For Sn3SeS5 (P3m1), the goal is a band gap of 0.60 eV within 0.02 eV, and PBE+D3(BJ) calculations in VASP are used to find the biaxial strain in the (0001) plane that achieves it. Runs were possible at -2.25, -1.5, -0.75 and 0 % and at no other settings, which limits the question to these points.

The search opens with a run at 0 %, which gives 0.77 eV. With the first run at a limit of the range and its value too high, the search could move in one direction only. It turned next to -0.75 %, and the result was 0.70 eV. A linear estimate from the last two runs points to about -1.82 %, so we run at -1.5 %, the closest available setting, and obtain 0.63 eV. The last step went the right way but not far enough, so the next run is at -2.25 %, further on. It gives 0.55 eV. Although the results for the adjacent settings -2.25 % and -1.5 % enclose the target of 0.60 eV, both lie outside the tolerance, so the search found no suitable setting. The closest is -1.5 %, with 0.63 eV, and a straight-line estimate puts the crossing at about -1.78 %.